### Crystals that contain hydrogen: selection of a candidate by density

The task is to identify which of 9 crystals that contain hydrogen has a density of 8.66 g/cm³, within 0.20 g/cm³. The density is calculated with PBEsol in VASP 6.6.1, one candidate at a time. Known values of the mean atomic mass are listed for each candidate in the table below.

| candidate | structure | mean atomic mass (u) |
|---|---|---|
| Mn3SnH | Pm-3m | 56.91 |
| AlBH6 | R-3 | 5.48 |
| MgAgH3 | Cmcm | 27.04 |
| HCl | rock salt | 18.23 |
| CaSiH6 | Fm-3m | 9.28 |
| VH | CsCl type | 25.98 |
| TiH3 | Cu3Au type | 12.72 |
| K2AuH3 | Cm | 46.37 |
| LiH | P2_1/m | 3.97 |

Since earlier results for crystals that contain hydrogen show a higher density mostly where the mean atomic mass is higher, the candidates are chosen with this in view.

Starting with CaSiH6, one obtains a density of 1.17 g/cm³.

As the result falls short of the target, the next candidate should have a higher mean atomic mass. Mn3SnH, at 56.91 u, is chosen and yields 8.60 g/cm³.

Accordingly, this is the crystal sought, and the search is concluded.